# Tuning the work function of ZrSnSe4 (single layer) by biaxial strain in its plane

For ZrSnSe4 (single layer), the biaxial strain in its plane is sought at which the work function equals 5.839 eV within a tolerance of 0.009 eV. The work function is calculated with RPBE using VASP. The geometries were not optimized with the present method. They had been relaxed with PBEsol in advance. Calculations are available only at -1, 0, +1 and +2 %.

A first calculation at -1 % yields 5.651 eV.

A value that is too low at the very edge of the range leaves only one direction open. Accordingly, 0 % is tried next, with a result of 5.722 eV.

A straight line through the two most recent results suggests the target near +1.6 %. The closest available setting is at +2 %, and there the value is 5.837 eV.

With this result inside the tolerance, the search is complete after three runs.